Using PBE in GPAW, I searched for the pressure at which MgF2 (fluorite) has a minimum direct gap of 7.32 eV, with a tolerance of 0.05 eV. Only a fixed set of settings was available for the calculations, namely 0, 4, 8 and 16 GPa, so the answer has to be one of these.

The search began with a run at 0 GPa, giving 6.82 eV. The first run used the setting at one end of the available range, and the value it gave was too low. This meant that only the settings on one side of it were left to try, so the next run used 8 GPa, which gave 7.33 eV. Since this is within the tolerance, the search stopped at this point, having taken two runs.